## Matching a prescribed mean nearest-neighbour distance within a set of crystals of three elements

One at a time, 13 crystals of three elements are calculated with PBEsol in CP2K until one gives a mean nearest-neighbour distance of 2.3318 Å within 0.0400 Å. For every candidate, mean atomic mass is known in advance:

| candidate | structure | mean atomic mass (u) |
|---|---|---|
| KTaO3 | Cmmm | 54 |
| CdPb3Se4 | Pm-3m | 131 |
| WMoO6 | P4/mmm | 47 |
| AlIn2Sb3 | Imm2 | 104 |
| AlFe3C | Pm-3m | 41 |
| Hf4ZnPt | C2/m | 162 |
| Co3PtSi4 | R3 | 61 |
| Al3NiCu2 | P4/mmm | 44 |
| CdTeO4 | Pmn2_1 | 51 |
| Sr3Sn2O7 | Cmcm | 51 |
| WSnO5 | I4mm | 55 |
| ZnGa2O4 | spinel | 38 |
| HfSnTe4 | Imma | 135 |

Earlier results for crystals of three elements indicate that those with a higher mean atomic mass mostly have a larger mean nearest-neighbour distance, which is used to guide the search. For CdPb3Se4, the first candidate, the calculated mean nearest-neighbour distance is 3.0344 Å. Next is Co3PtSi4, whose mean atomic mass of 61 u is lower. Its result is 2.3441 Å. Since this agrees with the target of 2.3318 Å, the search ends with this crystal.